The question is which of 11 crystals that contain strontium has an elastic constant C33 of 73 GPa, within 7 GPa. Candidates were calculated one after another with r2SCAN using VASP.

Values of the formation energy, obtained in earlier calculations, are available for all candidates and are listed below.

| candidate | formation energy (eV/atom) |
|---|---|
| SrAgO2 (P4/mmm) | −1.702 |
| SrHg2 (P6/mmm) | −0.561 |
| SrSn2 (P6/mmm) | −0.470 |
| SrAlSnH (P3m1) | −0.549 |
| SrNi2O6 (P-31m) | −1.189 |
| SrAlGeH (P3m1) | −0.616 |
| SrCaO2 (P4/mmm) | −3.077 |
| Sr2Ti2O5 (P4/mmm) | −3.215 |
| SrCd2P2 (P-3m1) | −0.739 |
| SrCdO2 (P4/mmm) | −2.091 |
| SrPb2 (CdI2 type) | −0.529 |

Among crystals that contain strontium, a higher formation energy has been found in earlier results to go mostly with a lower elastic constant C33, and the choice of candidates was guided accordingly. First, Sr2Ti2O5 was calculated, yielding an elastic constant C33 of 171 GPa. As the value exceeded the target, SrAgO2, whose formation energy is higher at −1.702 eV/atom, was calculated next and gave 142 GPa. A crystal with a higher formation energy was needed after this high value, and SrAlGeH, at −0.616 eV/atom, was calculated, giving 72 GPa. Since the result corresponds to the target of 73 GPa, this crystal was taken as the one sought.